For Ta3NbN4O4 (Cm), the biaxial strain in the (100) plane giving a density of 7.76 g/cm³, within 0.01 g/cm³, was sought. The runs used PBE in VASP 6.6.1. Runs were available for -3, -2, -1 and 0 %, and only for these.

Starting at 0 %, the calculation returned 7.62 g/cm³. The value so far was too low. Because stretching a crystal usually lowers its density, the next run used -2 %, which gave 7.76 g/cm³. The result lay within the tolerance of the target, so no further runs were made.